Problem: which of 12 crystals that contain gallium has an effective electron mass of 0.416 mₑ, to within 0.020 mₑ? We calculate the effective electron mass with LDA in VASP, one candidate at a time. We did not relax the structures again, since they had already been relaxed with PBE.

The table below lists the band gap for each candidate, taken from earlier calculations.

| candidate | structure | band gap (eV) |
|---|---|---|
| Al3GaO6 | Cm | 3.4 |
| ScGaO3 | R32 | 3.6 |
| AlGaO3 | R-3 | 3.7 |
| Al2Ga2InAs5 | Cm | 0.4 |
| AlGa4In3O12 | R3 | 1.8 |
| Al3Ga4InO12 | R3 | 3.0 |
| ScGaSi2O7 | C2 | 3.9 |
| AlGa2In2P5 | R3m | 0.7 |
| LiGaAsI | R3m | 0.6 |
| Al3GaIn2P6 | P3m1 | 1.0 |
| AlGaWO6 | P-42_1m | 1.2 |
| Ga2Se3 | Cc | 0.8 |

Earlier results for crystals that contain gallium show that those with a larger band gap mostly have a larger effective electron mass. We use this to decide which candidate to try next.

1. The first candidate is AlGa4In3O12, and its effective electron mass comes out as 0.200 mₑ.
2. The result is below target, so Al3Ga4InO12, with a larger band gap of 3.0 eV, is next. It gives 0.275 mₑ.
3. With the value too low, the next choice is ScGaSi2O7, which has a larger band gap of 3.9 eV and gives 0.613 mₑ.
4. The linear estimate through the last two points is a band gap of about 3.4 eV. We calculate Al3GaO6, whose band gap of 3.4 eV is closest, and get 0.357 mₑ.
5. Drawing a straight line through the last two results, we expect the target at a band gap of roughly 3.5 eV. We take ScGaO3 (3.6 eV) and obtain 0.426 mₑ.

So this is the crystal we were looking for.